### Search over strain along the line at right angles to a shortest lattice vector under uniaxial stress for a target band gap of PtSe2 (single layer)

This section finds the strain along the line at right angles to a shortest lattice vector under uniaxial stress giving PtSe2 (single layer) a band gap of 1.904 eV, within 0.010 eV, using HSE06@PBE calculations in GPAW 26.7.0. The calculations use structures previously relaxed with PBEsol. The data set contains runs at 0, +1, +2 and +4 % and at no other settings.

A first calculation at +2 % gives 1.805 eV. This is too low. A single run does not show which direction raises the value, so a second run is made at +1 %. It gives 1.856 eV. A linear estimate based on the last two runs gives +0.1 %. The closest available setting is 0 %. It yields 1.898 eV. The result matches 1.904 eV within the tolerance. The search ends after three runs.